The biaxial strain in the (0001) plane at which the volume per atom of MgZnCdO3 (P3m1) reaches 13.281 Å³, within 0.009 Å³, is determined from r2SCAN calculations performed with the unnamed code. Only the settings -0.5, 0, +0.5 and +1 % were accessible to the calculations.

At 0 %, a value of 13.220 Å³ is obtained. The current value was too low. Given that stretching a crystal usually gives it more volume, a run at +1 % was carried out, and 13.338 Å³ was found. The target is estimated at roughly +0.52 % by a straight line through the last two points. The calculation is performed at the nearest available setting, +0.5 %, giving 13.281 Å³. The result falls within the tolerance, and the search was terminated at this point.